This search looks among 8 crystals that contain magnesium for one with a Fermi velocity of 9.7 ×10⁵ m/s, within 0.2 ×10⁵ m/s. Candidates are calculated one by one with LDA in SIESTA. The candidates and their known mean atomic masses are listed below.

<table>
<tr><th>candidate</th><th>structure</th><th>mean atomic mass (u)</th></tr>
<tr><td>MgGaNi2</td><td>Heusler</td><td>53</td></tr>
<tr><td>MgBi</td><td>WC type</td><td>117</td></tr>
<tr><td>Mg2Bi</td><td>P6/mmm</td><td>86</td></tr>
<tr><td>MgSiSb2</td><td>R3m</td><td>74</td></tr>
<tr><td>MgB2</td><td>P6/mmm</td><td>15</td></tr>
<tr><td>MgScAg2</td><td>Heusler</td><td>71</td></tr>
<tr><td>Mg2Bi</td><td>P-6m2</td><td>86</td></tr>
<tr><td>MgRuP2</td><td>R3m</td><td>47</td></tr>
</table>

Earlier results for crystals that contain magnesium show a trend. Those with a higher mean atomic mass mostly have a higher Fermi velocity. We use this to guide the choice.

MgScAg2 is the first candidate. It gives 5.2 ×10⁵ m/s.

Since the value is too low, we move to a higher mean atomic mass. The candidate is MgBi (117 u), which gives 10.4 ×10⁵ m/s.

The value exceeds the target. Mg2Bi (P6/mmm), whose mean atomic mass is lower at 86 u, is calculated next. It gives 9.6 ×10⁵ m/s.

This is the crystal we were looking for. No more candidates are needed.